At which biaxial strain in the (0001) plane does the mean nearest-neighbour distance of La3Ag3Si2Ge (P-6) reach 2.929 Å, within 0.002 Å? We answer this with r2SCAN calculations in VASP 6.6.1. The setting must come from the list -1, -0.5, 0, +0.5 and +1 %, as these are the only values at which a run is possible.

We start the search at -0.5 %, which gives 2.898 Å. The value so far is too low. Since stretching a crystal usually moves its atoms apart, the next run moves to +0.5 %, which gives 2.921 Å. A straight line through the two latest runs meets the target near +0.85 %. The closest setting on offer is +1 %. It returns 2.929 Å. The value falls within the tolerance, which concludes the search.